Search among crystals of space group I4mm for a specified maximum zone-centre phonon frequency without LO shift

To find which of 8 crystals of space group I4mm reaches a maximum zone-centre phonon frequency without LO shift of 299.1 cm⁻¹ (within 20.0 cm⁻¹), candidates were run one by one with PBE in CP2K 2026.2.

From earlier calculations, the mean nearest-neighbour distance of each candidate is:

<table>
<tr><th>candidate</th><th>mean nearest-neighbour distance (Å)</th></tr>
<tr><td>TaSbO5</td><td>1.91</td></tr>
<tr><td>LaRhSi3</td><td>2.55</td></tr>
<tr><td>LaIrGe3</td><td>2.62</td></tr>
<tr><td>HfMoS5</td><td>2.29</td></tr>
<tr><td>ScIrSi3</td><td>2.45</td></tr>
<tr><td>LuCo2SiGe</td><td>2.41</td></tr>
<tr><td>CaTi2PbO6</td><td>1.99</td></tr>
<tr><td>ScBiTeO2</td><td>2.42</td></tr>
</table>

Among crystals of space group I4mm, a larger mean nearest-neighbour distance has mostly gone with a lower maximum zone-centre phonon frequency without LO shift in earlier results, and the search uses this as a guide.

Run 1: HfMoS5, with 500.1 cm⁻¹. With the result too high, the search moves to ScIrSi3, whose mean nearest-neighbour distance is 2.45 Å, a larger value. It yields 447.4 cm⁻¹. Too high. Moving to a larger mean nearest-neighbour distance, the next candidate is LaIrGe3 (2.62 Å), which gives 246.3 cm⁻¹. From the last two results, a linear estimate calls for a mean nearest-neighbour distance of roughly 2.58 Å. Next is LaRhSi3, with 2.55 Å, returning 352.6 cm⁻¹. After four runs, the search ends without a candidate. The guiding rule and the data collected place the required mean nearest-neighbour distance between 2.55 Å and 2.62 Å, and no remaining untried candidate lies there. Closest result: LaIrGe3, with 246.3 cm⁻¹.